### Reaching a target density in Ru (hcp) by varying the share of Ru replaced by Pt

The aim is to find the share of Ru replaced by Pt at which the density of Ru (hcp) reaches 12.5 g/cm³, within 0.4 g/cm³. Calculations with PBEsol in GPAW are used to answer this. Runs can be performed at 0, 25, 50, 75 and 100 %, and at no settings in between.

The search begins at 75 %, with a result of 19.4 g/cm³. To learn which way the value moves, a second run is made at 50 %, since the result so far is too high. This run gives 17.3 g/cm³.

Moving on in the same direction, the next run at 25 % yields 15.1 g/cm³, as the previous step was not large enough. The last step brought the value closer but not far enough, so 0 % is tried next, with a result of 12.6 g/cm³. This meets the target of 12.5 g/cm³ within the tolerance, so the search stops after four runs.